Search over pressure for a target lattice parameter c of ZrTa3Nb4N8 (P3m1)

It is to be determined at which pressure the lattice parameter c of ZrTa3Nb4N8 (P3m1) is 21.7572 Å, with a tolerance of 0.0200 Å. MACE-MPA-0 calculations in MACE are used for this. Only the settings 0, 3, 6, 9 and 12 GPa are available for the runs.

A first run was made at 9 GPa, giving 21.6683 Å. Because pressure usually shortens the lattice parameters, a value that is too low indicates on which side the next setting should lie. The run is therefore made with 3 GPa. It gives 21.8230 Å. Drawing a straight line through the last two results gives about 5.6 GPa for the target. At 6 GPa, the nearest setting available, 21.7452 Å was found. The tolerance is met, so the search is ended here.